### Finding the share of Te replaced by Se at which AgTe3 (Im-3m) reaches a chosen density

We want to know the share of Te replaced by Se for which the density of AgTe3 (Im-3m) comes to 7.06 g/cm³ within 0.02 g/cm³. Calculations with r2SCAN+D4, carried out in VASP, will tell us. The set of possible settings is fixed: runs can be made at 0, 33.3, 66.7 and 100 %, but not at any other value.

Our first run is at 33.3 %, and it comes out at 7.20 g/cm³. The value lies above the target. Since one run does not show the direction, we try 100 % next, which gives 6.86 g/cm³.

The linear estimate based on the last two runs is about 61 %. Since 66.7 % is the nearest setting we have, we run there and find 7.06 g/cm³. Since the value now falls within the tolerance, no further runs are needed, and the search finishes after three runs.